### Selection of a crystal by band gap from crystals that contain scandium

To identify which of 10 crystals that contain scandium reaches a band gap of 0.827 eV, within 0.030 eV, the candidates are calculated in turn with r2SCAN in GPAW. Prior to these calculations, the structures had been relaxed with rev-vdW-DF2. The mean atomic mass of each candidate is already known and is listed below.

```json
[
  {"candidate": "ScGe2SbS5", "structure": "P3m1", "mean atomic mass (u)": 52.5},
  {"candidate": "ScGe2SbTe5", "structure": "P3m1", "mean atomic mass (u)": 105.6},
  {"candidate": "ScGe2SbSe5", "structure": "P3m1", "mean atomic mass (u)": 78.5},
  {"candidate": "ScInGe2Te5", "structure": "P3m1", "mean atomic mass (u)": 104.8},
  {"candidate": "ScInBiI", "structure": "P-6m2", "mean atomic mass (u)": 123.9},
  {"candidate": "Sc2Ge2Sb2Te3Se5", "structure": "Pm", "mean atomic mass (u)": 89.7},
  {"candidate": "Sc2GeSb2S7", "structure": "P-3m1", "mean atomic mass (u)": 52.5},
  {"candidate": "Sc2Ge2S5", "structure": "P-3m1", "mean atomic mass (u)": 43.9},
  {"candidate": "Sc2Ge2Te5", "structure": "P3m1", "mean atomic mass (u)": 97.0},
  {"candidate": "ScInAsI", "structure": "P-6m2", "mean atomic mass (u)": 90.4}
]
```

It is known from earlier results for crystals that contain scandium that the band gap is mostly smaller when the mean atomic mass is higher. The search is directed accordingly.

For ScInGe2Te5, taken first, the band gap is found to be 0.000 eV. This is too low, so a crystal with a lower mean atomic mass is taken next: ScGe2SbS5, with 52.5 u. It gives 0.851 eV. The crystal sought is thus found after two runs.